**The biaxial strain in the (001) plane at which HfTi7Si7Ge (Pm) reaches a desired density**

At which biaxial strain in the (001) plane does the density of HfTi7Si7Ge (Pm) reach 4.930 g/cm³, within 0.020 g/cm³? Calculations with PET-OMat-S in UPET 0.3.1 answer this. We can compute the crystal only at 0, +1.5, +3 and +4.5 %.

We start at +1.5 % and obtain 5.160 g/cm³. So far the result is too high, and physics points the way: stretching a crystal usually lowers its density. The search therefore tries +3 % and obtains 5.049 g/cm³. A straight line through the last two runs reaches the target at about +4.6 %. The nearest available setting is +4.5 %, and it gives 4.943 g/cm³. The value falls inside the tolerance around the target, which ends the search after three runs.